### The minimum direct gap of ScTaO4 (Cmmm) as a function of biaxial strain in the (001) plane

For ScTaO4 (Cmmm), we seek the biaxial strain in the (001) plane at which the minimum direct gap equals 2.718 eV within 0.006 eV, using PBE calculations in Quantum ESPRESSO. For reference, the available settings are -3.6, -2.4, -1.2 and 0 %, and no others.

The search starts at 0 %, with a result of 2.655 eV. Since the first run already used the outermost setting and fell short, only one side of the range is left to try. With −2.4 %, the value comes out at 2.706 eV.

The value moved toward the target but did not reach it. Going further, to −3.6 %, gives 2.735 eV. The search ends without a match. The target of 2.718 eV lies between the results for −3.6 % and −2.4 %, two neighbouring settings, but neither is within the tolerance. The closest is −2.4 %, with 2.706 eV. A straight line between the two results reaches the target at about −2.9 %.

For reference, the runs above are collected below in the order they were made.

\begin{tabular}{lr}
\hline
strain (\%) & minimum direct gap (eV) \\
\hline
0 & 2.655 \\
-2.4 & 2.706 \\
-3.6 & 2.735 \\
\hline
\end{tabular}